**Finding the pressure at which Hf3GeO8 (Pmm2) attains a chosen density**

This section concerns the pressure needed for the density of Hf3GeO8 (Pmm2) to reach 10.075 g/cm³, within a tolerance of 0.030 g/cm³. I ran PBEsol calculations in VASP 6.6.1 at successive settings. Calculations can be carried out only at the following settings: 0, 3, 6 and 12 GPa.

My first run used 0 GPa and gave a value of 9.511 g/cm³. It is known that pressure raises the density. As my value so far was too low, I moved to 6 GPa, where the calculation gave 9.816 g/cm³. A straight line through the last two runs reaches the target at about 11.1 GPa. The nearest available setting is 12 GPa, which gave 10.085 g/cm³. With this value inside the tolerance, I stopped the search after three runs in total.